Candidates: 13 crystals of space group Amm2. Target density of states near the Fermi level: 0.542 states/eV per atom, within 0.010 states/eV per atom. Method: LAK in VASP 6.6.1, one candidate at a time. The table lists the mean nearest-neighbour distance for each candidate. The values come from earlier calculations.

```
candidate    mean nearest-neighbour distance (Å)
Ni3Cu3Sn2                                   2.60
Ta4NbN5                                     2.24
Ta2Nb3C2N3                                  2.26
YNiC2                                       1.84
Ta2Si3Ge                                    2.71
ZrTiSi4                                     2.54
Ca2AlSb                                     3.02
Ca2GaSb                                     3.01
TiTaSi4                                     2.51
CoRu5Mo2                                    2.67
Nb3Ru2C2N3                                  2.22
Ti2TaPd3Ge3                                 2.58
TiNbSi4                                     2.51
```

The choice is guided by earlier results for crystals of space group Amm2. There, a larger mean nearest-neighbour distance usually means a higher density of states near the Fermi level. The opening candidate, YNiC2, yields 0.277 states/eV per atom. That is too low. The next candidate has a larger mean nearest-neighbour distance: Ta2Nb3C2N3, at 2.26 Å. It gives 0.513 states/eV per atom. The result falls short of the target. So the search moves to a larger mean nearest-neighbour distance, picking TiTaSi4 (2.51 Å). The result is 0.412 states/eV per atom. The rule of thumb fails for TiTaSi4. The result moved away from the target. The mean nearest-neighbour distance is only a partial guide. As the result falls short of the target, Ta2Si3Ge, with a larger mean nearest-neighbour distance of 2.71 Å, is calculated next and gives 0.255 states/eV per atom. The result for Ta2Si3Ge moved away from the target. This goes against the rule of thumb. The mean nearest-neighbour distance alone does not decide the outcome. To raise the value, a candidate with a larger mean nearest-neighbour distance is taken: Ca2AlSb, at 3.02 Å. The result is 0.539 states/eV per atom. This is the crystal sought. The search ends.